The density of NbMoSe4 (P-3m1) should come to 6.605 g/cm³, within 0.004 g/cm³. Calculations in VASP with rev-vdW-DF2 show at which strain along [11-20] under uniaxial stress this happens. Runs are possible only at -0.75, 0, +0.75 and +1.5 %.

Starting at 0 %, the calculation returns 6.585 g/cm³. The value so far is too low. Since stretching a crystal usually lowers its density, the next run uses −0.75 %. It gives 6.607 g/cm³. The result is close enough to the target of 6.605 g/cm³. The search stops here. Between the runs, an interpolation puts exactly 6.605 g/cm³ at about −0.682 %.